Search for a target shear modulus among crystals of space group Pmn2_1

I go through 11 crystals of space group Pmn2_1 one by one, calculating the shear modulus with PET-OMat-S in UPET, until one is within 2.00 GPa of 52.01 GPa. The formation energy of every candidate is known from earlier calculations. I list them here.

| candidate | formation energy (eV/atom) |
|---|---|
| ScTaRu2Si2 | −0.76 |
| CoPtSiGe | −0.46 |
| Ga2SbAs | −0.22 |
| GaNi2As | −0.32 |
| PdRuSi2 | −0.58 |
| Ti2NiPtSi2 | −0.91 |
| ZnGeB2C | 0.43 |
| NiCuSi2 | −0.16 |
| Ga2CoCu | −0.12 |
| VW2N3 | −0.62 |
| NiIrGe2 | −0.32 |

Among crystals of space group Pmn2_1, a higher formation energy has mostly gone with a lower shear modulus in earlier results, so I let the formation energy guide my choice.

For VW2N3, the first candidate, the shear modulus is 182.39 GPa. The result is too high. Next is ZnGeB2C, with a formation energy of 0.43 eV/atom, which is higher. It gives 52.50 GPa. This is the crystal I was looking for, and the search ends after two runs.